### Selecting by maximum zone-centre phonon frequency without LO shift among crystals of space group P3m1

Among 10 crystals of space group P3m1, I wanted to find one with a maximum zone-centre phonon frequency without LO shift of 360 cm⁻¹, allowing 7 cm⁻¹. Rather than calculating all of them, I computed the maximum zone-centre phonon frequency without LO shift with PBE+D3(BJ) in GPAW for one candidate after another.

The following table shows the mean atomic mass for each candidate, known in advance.

| candidate | mean atomic mass (u) |
|---|---|
| HfSeS | 96.51 |
| Be2BiBr | 76.73 |
| HfAsI | 126.77 |
| Ti2SeS3 | 45.15 |
| Al2SeS | 41.25 |
| GaInAsP | 72.61 |
| ZrPCl | 52.55 |
| TiAsCl | 52.75 |
| Mo4Te3Se4S | 92.88 |
| ZrHf2Se5S | 97.24 |

For crystals of space group P3m1, previous results indicate that the maximum zone-centre phonon frequency without LO shift is mostly lower when the mean atomic mass is higher. This tells me which candidate to take next.

1. I began with GaInAsP, for which the maximum zone-centre phonon frequency without LO shift comes out as 346 cm⁻¹.
2. Too low. The next choice is therefore ZrPCl, with a lower mean atomic mass of 52.55 u. Its result is 358 cm⁻¹.

I stop here, since this crystal meets the target of 360 cm⁻¹.